## The biaxial strain in the (001) plane at which AlIn4As4P (Cm) reaches a given mean nearest-neighbour distance

At what biaxial strain in the (001) plane does the mean nearest-neighbour distance of AlIn4As4P (Cm) come to 2.5368 Å, within 0.0010 Å? This is answered by calculations with r2SCAN, carried out in VASP 6.6.1. The data set contains runs for -1, 0, +1 and +2 %, and for no other settings.

Starting at +2 %, the calculation gives 2.5653 Å. At this point the value is too high. The search continues on the side given by the fact that stretching a crystal usually moves its atoms apart, which leads to +1 % and a result of 2.5570 Å. From a straight line through the last two points, the target lies at about -1.4 %. The run at -1 %, which is closest to that, gives 2.5374 Å. That lies close enough to the target of 2.5368 Å, so no further runs are needed.